Target: a density of 3.02 g/cm³ for ScAl (CsCl type), within 0.01 g/cm³. To get there, the biaxial strain in the (111) plane is changed and each run is calculated in the unnamed code with PBEsol. Runs can be done only at 0, +1.5, +3 and +4.5 %.

Beginning with 0 %, the value comes out at 3.19 g/cm³. So far the value is too high. Known from physics: stretching a crystal usually lowers its density. Next run uses +1.5 % and gives 3.10 g/cm³.

Drawing a straight line through the two latest results points to roughly +2.8 %. At +3 %, the nearest setting, the value is 3.02 g/cm³. Close enough to 3.02 g/cm³. Stopped after three runs.

For reference, here is the full list of runs so far, oldest first.

```
strain (%)  density (g/cm³)
0                      3.19
1.5                    3.10
3                      3.02
```